## Finding the thickness of a film with (11-20) faces that gives GaAlN2 (R3m) a set electron affinity

At which thickness of a film with (11-20) faces would the electron affinity of GaAlN2 (R3m) come to 3.835 eV, within 0.001 eV? We answered this with WC runs in GPAW. Structural relaxation had been done separately, with PBE. The available runs covered 4.7, 6.3, 7.9 and 9.5 Å and no other settings.

Starting at 6.3 Å, we obtained 3.837 eV. Too high, with no direction known from one run: the next run was at 4.7 Å and gave 4.070 eV. Reversing direction, we ran at 9.5 Å, with a result of 3.772 eV. The target lay between the results at 6.3 Å and 9.5 Å, so the next run was at 7.9 Å, between them. It gave 3.835 eV. This met the target of 3.835 eV within the tolerance after four runs in total.